# Finding the biaxial strain in the (0001) plane that gives BaMg2P2 (P-3m1) a chosen volume per atom

Runs with PBEsol in VASP are used to find the biaxial strain in the (0001) plane that brings the volume per atom of BaMg2P2 (P-3m1) to 24.66 Å³, within 0.05 Å³. Calculations are available only at 0, +0.75, +1.5 and +2.25 %.

The first run, at +1.5 %, gives 25.01 Å³. So far the result is too high, and stretching a crystal usually gives it more volume. The search therefore continues with +0.75 %, giving 24.75 Å³. Continuing in the same direction, a run at 0 % gives 24.49 Å³. The search ends without a match. Settings 0 % and +0.75 % are neighbours whose results enclose 24.66 Å³, yet both miss the tolerance. The best available is +0.75 % (24.75 Å³), and interpolating between the two gives about +0.49 %.

The table below lists all runs in the order in which they were made.

| strain (%) | volume per atom (Å³) |
|---|---|
| 1.5 | 25.01 |
| 0.75 | 24.75 |
| 0 | 24.49 |